## Target mean nearest-neighbour distance of Ga2AsP (P3m1): determination of the pressure

At which pressure does the mean nearest-neighbour distance of Ga2AsP (P3m1) reach 2.340 Å, within 0.002 Å? Calculations with PBEsol in VASP 6.6.1 answer this. The accessible settings are limited to 0, 1.5, 3 and 4.5 GPa.

The search begins at 0 GPa, giving 2.382 Å. The current value is too high. It is known that pressure usually brings the atoms closer together, so the search moves to 1.5 GPa and obtains 2.367 Å. A straight line through the last two runs reaches the target at about 4.2 GPa. The nearest available setting, 4.5 GPa, gives 2.341 Å. The target 2.340 Å is met within the tolerance, which ends the search after three runs.

The runs above are tabulated in the order made.

| pressure (GPa) | mean nearest-neighbour distance (Å) |
|---|---|
| 0 | 2.382 |
| 1.5 | 2.367 |
| 4.5 | 2.341 |